Volume per atom of PbTe (rock salt) as a function of share of Pb replaced by Sn

The runs below seek the share of Pb replaced by Sn at which PbTe (rock salt) has a volume per atom of 34.7 Å³, within 0.1 Å³. All of them were carried out with PBE in VASP. Because runs are possible only at 0, 25, 50 and 75 %, any setting outside this list lies beyond what the data set can address.

At 0 %, the starting point, the calculation yields 35.3 Å³. The search began at one end of the settings, where the result turned out too high. Only one direction was left open after that, and the following run, at 25 %, gave 34.7 Å³. With this the search was complete, since the result is within the tolerance.